**Finding the thickness of a film with (100) faces that gives LuZrAu4 (C2/m) the wanted surface energy**

Here's a search for the thickness of a film with (100) faces at which LuZrAu4 (C2/m) has a surface energy of 1.342 J/m² (tolerance 0.002 J/m²). All runs are PBE, done in VASP. Only 4.4, 8.9, 13.3 and 17.8 Å are available as settings for the runs, so intermediate values can't be checked directly.

At 17.8 Å, the first calculation comes out at 1.347 J/m². That first value was too high, and because it came from the setting at the edge of the range, there's just one direction left to try. 8.9 Å came next and gave 1.330 J/m². The results at 8.9 Å and 17.8 Å bracket the target. Running at 13.3 Å, between the two, gives 1.342 J/m². Good enough, as it's inside the tolerance, and the search ends there.